Target: a longitudinal speed of sound of 11.448 km/s for SiC (zinc blende), within 0.300 km/s. The share of Si replaced by Sn is varied in MACE-MPA-0+D3(BJ) runs with MACE 0.3.16. Calculations can be done at 0, 25, 50, 75 and 100 % and at no other settings.

The search starts at 75 %, which gives 6.481 km/s.

The result is too low. To find the direction, a second run is made at 50 %, which gives 7.042 km/s.

Moving further in the same direction, to 25 %, gives 8.632 km/s.

The step helped but was too small, so 0 % is tried next and gives 11.644 km/s.

The target, 11.448 km/s, is reached within tolerance, so the search ends here after four runs.